### Crystals of space group C2/m screened for a target formation energy

A crystal with a formation energy of -3.014 eV/atom (tolerance 0.100 eV/atom) is sought among 12 crystals of space group C2/m. Each candidate is calculated in turn, using PBEsol in VASP 6.6.1.

Values of mean nearest-neighbour distance for the candidates are known from earlier calculations and are given in the following table.

```
candidate	mean nearest-neighbour distance (Å)
In4Au	2.93
LiFeO2	1.94
Zr3Si2O10	1.82
La4B2O5	1.93
Ti2Ta2Nb2C3	2.12
MgCd6O7	2.28
Hf4Ta3C7	2.25
LaScO3	2.10
Sc6GaInN8	2.19
CoCu5	2.50
Co3Ni2Si10	2.30
Sc2Se3	2.62
```

Earlier results for crystals of space group C2/m show that those with a larger mean nearest-neighbour distance mostly have a higher formation energy. This trend, which holds for crystals of space group C2/m, was used to guide the choice.

The search begins with La4B2O5, which gives -2.467 eV/atom.

Since the result is too high, Zr3Si2O10 follows, its mean nearest-neighbour distance being smaller at 1.82 Å. It gives -3.053 eV/atom.

This matches the target within the tolerance, and the search ends with this crystal.